Tuning the volume per atom of Ti5Al2C3 (R-3m) through the strain along [0001] under uniaxial stress

This search seeks the strain along [0001] under uniaxial stress for which the volume per atom of Ti5Al2C3 (R-3m) equals 13.191 Å³ within 0.009 Å³. All runs are PBE calculations in VASP. Only the settings -1, -0.5, 0, +0.5 and +1 % are available for calculation.

The first run, at 0 %, gives 13.256 Å³. The search has so far given a value that is too high. We used the fact that stretching a crystal usually gives it more volume to choose the next setting. That setting is −0.5 %. The result is 13.211 Å³. The change was in the right direction but too small. A run further on, at −1 %, gives 13.167 Å³. The search stops at the neighbouring settings −1 % and −0.5 %. The target of 13.191 Å³ lies between the two results. Neither of them is within the tolerance. We report −0.5 % as the closest, with 13.211 Å³. A straight-line estimate between the two gives about −0.73 %.

The runs described above are summarized below in the order in which they were performed.

| strain (%) | volume per atom (Å³) |
|---|---|
| 0 | 13.256 |
| −0.5 | 13.211 |
| −1 | 13.167 |